Adjusting biaxial strain in the (001) plane to reach a chosen density in HfTa2C3 (Immm)

The question was at which biaxial strain in the (001) plane the density of HfTa2C3 (Immm) came to 13.60 g/cm³, within 0.02 g/cm³. This was answered by SevenNet-l3i5 calculations in SevenNet. Settings available for the runs: 0, +0.75, +1.5 and +2.25 %. Nothing in between could be run.

Started at 0 %. Result: 13.73 g/cm³. Result too high. Because stretching a crystal usually lowers its density, the search moved to +0.75 %, which returned 13.60 g/cm³. This result was close enough to the target of 13.60 g/cm³, within the tolerance, and the search was finished.